Finding the pressure that gives W2SeS3 (Cm) the band gap we want

At what pressure does the band gap of W2SeS3 (Cm) reach 1.24 eV, to within 0.02 eV? In this example we answer that question with GLLB-SC calculations in GPAW. These calculations start from crystal structures that had been relaxed with another method, namely PBE+D3(BJ). Only the following settings are available for the runs: 0, 1, 2, 3 and 4 GPa.

A first run at 0 GPa returns 1.35 eV. Our first run sat at one end of the range of settings, and the value it gave was too high. The only way forward is towards the other end, so we try 1 GPa next and obtain 1.25 eV. The result is close enough to the target value of 1.24 eV, so no further runs are needed.